We look for a crystal among 13 crystals of three elements with an electronic permittivity of 6.2, to within 0.2. Each run covers one candidate, with PBE in VASP 6.6.1. Before these calculations, all structures had been relaxed with PBEsol. The table lists the band gap of each candidate as obtained in earlier calculations.

<table>
<tr><th>candidate</th><th>structure</th><th>band gap (eV)</th></tr>
<tr><td>K2PdH4</td><td>I4/mmm</td><td>2.719</td></tr>
<tr><td>Sc2AlN3</td><td>P-3m1</td><td>0.361</td></tr>
<tr><td>Si3SnC4</td><td>P3m1</td><td>1.048</td></tr>
<tr><td>Sr2CaF6</td><td>Immm</td><td>7.079</td></tr>
<tr><td>SrCaF4</td><td>P4/nmm</td><td>7.122</td></tr>
<tr><td>Na2BrCl</td><td>P4/mmm</td><td>4.609</td></tr>
<tr><td>MgSiN2</td><td>I-42d</td><td>3.496</td></tr>
<tr><td>KMgF3</td><td>cubic perovskite</td><td>7.308</td></tr>
<tr><td>GeSiC2</td><td>P3m1</td><td>2.315</td></tr>
<tr><td>Hf3Si3N8</td><td>P-6</td><td>2.338</td></tr>
<tr><td>Si2CN4</td><td>P2_1/m</td><td>2.063</td></tr>
<tr><td>NaLi7O4</td><td>Cm</td><td>4.399</td></tr>
<tr><td>MgGeN2</td><td>R-3m</td><td>2.473</td></tr>
</table>

Earlier results show that for crystals of three elements the band gap and the electronic permittivity mostly move in opposite directions: a larger band gap, a lower electronic permittivity. The choice follows this rule.

Run 1, Si3SnC4: 7.7.

Above target. The next candidate, MgGeN2, has a larger band gap of 2.473 eV and gives 6.1.

This is the crystal that was looked for, and the search ends.